The aim here is to find the strain along [0001] under uniaxial stress at which the band gap of NaNbO3 (R3c) reaches 2.818 eV, within 0.006 eV. Calculations with optB86b-vdW in VASP 6.6.1 provide the answer. These calculations started from structures already relaxed with PBE. Runs are available at -1.5, -0.75, 0, +0.75 and +1.5 % and at no other settings.

Starting at 0 %, the calculation returns 2.851 eV.

That is too high, but a single run does not reveal which way to go, so a second run follows at +0.75 %. It gives 2.882 eV.

A linear estimate from the last two runs points to roughly -0.80 %, so the next run uses the nearest available setting, -0.75 %, and yields 2.822 eV.

The result sits close enough to the target to count as a hit, and the search finishes after three runs.